### Which biaxial strain in the (001) plane gives ScAlN2 (P4/nmm) the required volume per atom

We search for the biaxial strain in the (001) plane that brings the volume per atom of ScAlN2 (P4/nmm) to 10.28 Å³ within 0.02 Å³, using PET-OMat-S in UPET. The available runs cover 0, +0.8, +1.6 and +2.4 % and no settings in between.

The search begins at +2.4 %, which gives 10.49 Å³. The current result is too high, and stretching a crystal usually gives it more volume. The search therefore tries +0.8 % next and obtains 10.27 Å³. This lies within the tolerance around the target of 10.28 Å³, so the search stops after two runs.